Searching crystals of space group I-4 for a wanted band gap

We have 8 crystals of space group I-4. We want one with a band gap of 0.40 eV, give or take 0.10 eV. Each candidate is calculated in turn with PBE+rVV10L in VASP. The crystal structures were relaxed beforehand with PBEsol.

We already know the mean atomic mass of every candidate. It is listed below:

| candidate | mean atomic mass (u) |
|---|---|
| ZrSnS4 | 56 |
| Ca2TiGeAs4 | 63 |
| ZnAg2SnS4 | 66 |
| ZrSnSe4 | 88 |
| Ca2TiGeN4 | 32 |
| LaYScAlO6 | 40 |
| InCuSn2P4 | 67 |
| In2CuTe4 | 115 |

We know something from earlier results. In crystals of space group I-4, the band gap is mostly smaller when the mean atomic mass is higher. The search uses this.

We start with ZrSnS4. The result is 1.41 eV. The last result is too high. So the next candidate has a higher mean atomic mass: InCuSn2P4, at 67 u. It gives 0.24 eV. Drawing a straight line through the last two results gives about 65 u for the mean atomic mass. Of those left, ZnAg2SnS4 (66 u) is nearest: 0.45 eV. That crystal meets the target of 0.40 eV. The search ends after three runs.